**Finding the share of As replaced by P that gives Al5GaAs6 (Pmm2) the density I want**

The question is at which share of As replaced by P the density of Al5GaAs6 (Pmm2) reaches 2.618 g/cm³, within 0.060 g/cm³, and PBE calculations in VASP are used to find it. The calculations can only be done at 0, 16.7, 66.7, 83.3 and 100 %, not at values in between.

Starting at 16.7 %, the calculation yields 3.655 g/cm³. The value is above the target. With only one run there is no way to know which direction helps, so a second calculation at 83.3 % follows and yields 2.824 g/cm³. Drawing a straight line through the two most recent points puts the target near 100 %, so the next run is at 100 %, the closest setting available, and it yields 2.590 g/cm³. That falls within the tolerance, so no further runs are needed.